Here 8 crystals of four elements are searched for a shear modulus of 94.8 GPa, within 3.0 GPa, with one candidate at a time calculated by r2SCAN+SOC in the unnamed code.

The mean nearest-neighbour distance of each candidate is known from earlier calculations and is listed below.

| candidate | structure | mean nearest-neighbour distance (Å) |
|---|---|---|
| In4SbAsP2 | R3m | 2.61 |
| Al4SbAsP2 | R3m | 2.42 |
| Ga4SbAsP2 | R3m | 2.41 |
| SrBiIO2 | Cmcm | 2.54 |
| GaInBiAs | R3m | 2.58 |
| SrTaNO2 | C2/m | 2.13 |
| GaInSbAs | R3m | 2.55 |
| SrBiBrO2 | Cmcm | 2.49 |

Among crystals of four elements, a larger mean nearest-neighbour distance has mostly gone with a lower shear modulus in earlier results, and this guides the search. The search starts with GaInBiAs, which gives 23.9 GPa. Since the result is too low, the next candidate has a smaller mean nearest-neighbour distance. This is SrTaNO2 (C2/m), at 2.13 Å, and it gives 110.6 GPa. Since the result is too high, the next candidate has a larger mean nearest-neighbour distance. This is Ga4SbAsP2, at 2.41 Å, and it gives 45.6 GPa. The search ends here without a suitable crystal. Its guiding rule, applied to the results obtained so far, points to a mean nearest-neighbour distance between 2.13 Å and 2.41 Å, yet no remaining candidate lies in this interval. Closest was SrTaNO2 (C2/m), with 110.6 GPa.